Runs with PET-OMat-S in UPET are made on 12 crystals of space group I-42d, one candidate at a time, to find one with a maximum zone-centre phonon frequency without LO shift of 707 cm⁻¹ to within 20 cm⁻¹.

From earlier work, the bulk modulus of each candidate is as follows.

```
candidate  bulk modulus (GPa)
AgPN2                  173.72
Sc2GeTe                 43.37
NaInS2                  30.99
InBN2                  210.43
MgHgTe2                 34.71
Hg2SeS                  44.32
ZnGeN2                 158.12
AlGaBi2                 35.33
CdSnAs2                 42.32
CuPbP2                  62.99
Ga2SnTe                 35.28
InCuSe2                 53.79
```

As a guide: in earlier results for crystals of space group I-42d, a higher bulk modulus usually came with a higher maximum zone-centre phonon frequency without LO shift.

1. The first candidate is CuPbP2, and its maximum zone-centre phonon frequency without LO shift comes out as 317 cm⁻¹.
2. The value falls short, so we pick ZnGeN2, with a higher bulk modulus of 158.12 GPa. Result: 713 cm⁻¹.

This crystal is the one sought, and the search ends.